## The thickness of a film with (010) faces at which Cd4Te2SeS (Cm) attains a chosen minimum direct gap

We ask at which thickness of a film with (010) faces the minimum direct gap of Cd4Te2SeS (Cm) reaches 1.272 eV, within 0.040 eV, and answer this with PBE calculations in CP2K 2026.2. Structural relaxation was carried out separately, with PBEsol, ahead of these calculations. Runs are available at 4.4, 6.6, 8.8 and 11 Å and at no other settings.

The first run, at 4.4 Å, gives 2.116 eV. Because the first run was already at a limit of the range and came out too high, the remaining choices all fall on one side. 6.6 Å was next in line and produced 1.562 eV. The result moved toward the target without reaching it, so the next run goes further, to 8.8 Å. It yields 1.477 eV. The direction was right, but the step was too small. A run at 11 Å gives 1.262 eV. This is close enough to 1.272 eV to satisfy the tolerance, and the search stops at this point.